Finding a target ionisation energy among single layers

There are 9 single layers to choose from, and the goal is an ionisation energy of 6.1 eV within 0.1 eV. Candidates are calculated in turn with PBE+U in VASP 6.6.1. These runs start from structures that had already been relaxed with PBEsol.

Earlier calculations already provide the band gap of all candidates:

| candidate | band gap (eV) |
|---|---|
| FeBrCl | 2.448 |
| MoO3 | 1.909 |
| ZnCdF4 | 4.363 |
| MoS3 | 0.567 |
| ZnCdI4 | 2.250 |
| ZrMo2O8 | 3.465 |
| CoBrCl | 2.554 |
| ZnCdBr4 | 3.492 |
| ZnCdCl4 | 4.299 |

Among single layers, a larger band gap has mostly gone with a higher ionisation energy in earlier results, so the next candidate is chosen accordingly. Starting with ZrMo2O8, the calculated ionisation energy is 8.8 eV. Too high. The next candidate is MoS3, whose band gap is smaller at 0.567 eV, and it gives 6.1 eV. The value is acceptably close to 6.1 eV, which makes this crystal the answer.